The task is to find the strain along [0001] under uniaxial stress at which Lu2In3Co (P6_3/mmc) has a mean nearest-neighbour distance of 2.94 Å, within 0.01 Å. The runs use MACE-MPA-0 in MACE. The set of possible settings is fixed. It consists of -1.2, 0, +1.2 and +2.4 %.

A first calculation at 0 % yields 2.90 Å. Because stretching a crystal usually moves its atoms apart and the current value is too low, the next setting to try is +1.2 %. This yields 2.92 Å. By a linear estimate the target lies near +2.4 %. The nearest setting available is +2.4 %. Result: 2.94 Å. The target was 2.94 Å. This result is within the tolerance, so the search ends.